We look for a formation energy of -0.706 eV/atom, to within 0.100 eV/atom, among 12 crystals of space group Cm, calculating the candidates one by one with PBEsol in Quantum ESPRESSO 7.5.

From earlier calculations, the volume per atom of each candidate is already known, and the table below lists these values.

```
candidate,volume per atom (Å³)
Li2MgSiSe3S,22.2
TaNb3As2N2,13.8
Zn2Cd3S5,22.4
AlIn2B3As6,19.3
Cd2TeS,29.3
Hg5PbSe3S3,28.1
Zr2Hf4P5C,16.7
GaPN2O,11.8
Al2Ga3InP6,21.0
Nb3AsP2,16.1
ScGaO3,11.1
Y3AlO6,13.9
```

For crystals of space group Cm, earlier results suggest that the formation energy is mostly higher where the volume per atom is larger. We let this guide the search.

Our first choice is Li2MgSiSe3S. Its formation energy is -1.004 eV/atom. Too low, so we move to a larger volume per atom and try Zn2Cd3S5 (22.4 Å³). Its result is -0.694 eV/atom. So this is the crystal in question, and no further candidates need to be checked.